The aim was to find the share of Si replaced by C for which SiO2 (P4_12_12) has a lattice parameter c of 6.6887 Å, to a tolerance of 0.0900 Å. Calculations were carried out with r2SCAN in the unnamed plane-wave code. Runs are available at 0, 25, 50, 75 and 100 % and at no other settings.

The search started at 0 %, where the value obtained was 6.9264 Å.

An extreme setting was used for the first run, and its value exceeded the target. The remaining candidates therefore all lay to one side of it. Moving to 50 % gave 6.1850 Å.

A straight line through the last two points reaches the target at about 16 %. The nearest available setting is 25 %, which gave 6.4618 Å.

Although the target of 6.6887 Å is bracketed by the results for 0 % and 25 %, two neighbouring settings, neither lies within the tolerance, so the search stops without a match. The closest result is 6.4618 Å, obtained with 25 %. Interpolating linearly, the target would be reached at roughly 13 %.